## Locating a target melting point for Zr2Ni (I4/mcm) by scanning the pressure

Using VASP 6.6.1 at the PBEsol level, we search for the pressure that brings the melting point of Zr2Ni (I4/mcm) to 1348.87 K within 5.00 K. A machine-learned potential gave a first melting point, which was then corrected to PBEsol. Within this study, simulations are restricted to 0, 1.5, 3 and 4.5 GPa.

At 0 GPa, the initial calculation yields 1302.24 K. With the first run at an extreme setting falling short of the target, the search continues only toward the remaining side. At 1.5 GPa, the value is 1335.70 K.

Since the previous step did not go far enough, 3 GPa is tried and returns 1360.41 K. Since neither 1.5 GPa nor 3 GPa gives a result within the tolerance, no setting is found, even though these neighbours bracket the target of 1348.87 K. The closest is 3 GPa, at 1360.41 K. By linear interpolation, the target corresponds to about 2.3 GPa.